For Ge (diamond), find the biaxial strain in the (001) plane at which the density comes to 5.239 g/cm³ within 0.010 g/cm³. Each run is a calculation with PBEsol in Quantum ESPRESSO. Runs can be done only at -1.5, -0.75, 0, +0.75 and +1.5 %.

A first calculation at 0 % yields 5.289 g/cm³.
Next step: +1.5 %, chosen because the value is too high and stretching a crystal usually lowers its density. This run gives 5.194 g/cm³.
A straight line through the last two runs reaches the target at about +0.79 %. The nearest available setting is +0.75 %, which gives 5.241 g/cm³.
That result is close enough to the target of 5.239 g/cm³, and the search stops after three runs.

Below is a summary of all runs, kept in the order in which they were performed.

| strain (%) | density (g/cm³) |
|---|---|
| 0 | 5.289 |
| 1.5 | 5.194 |
| 0.75 | 5.241 |